The question here is the pressure at which SrCl2 (fluorite) attains a lattice parameter a of 6.876 Å, within 0.004 Å, and it is answered by calculations with PBEsol in Quantum ESPRESSO 7.5. Runs could be performed at 0, 0.5, 1 and 1.5 GPa and at no other settings.

Starting at 0 GPa, the value obtained is 6.906 Å.

Here the value was too high, and pressure usually shortens the lattice parameters. The next setting chosen on that basis was 0.5 GPa, giving 6.877 Å. The result falls within the tolerance, which concluded the search.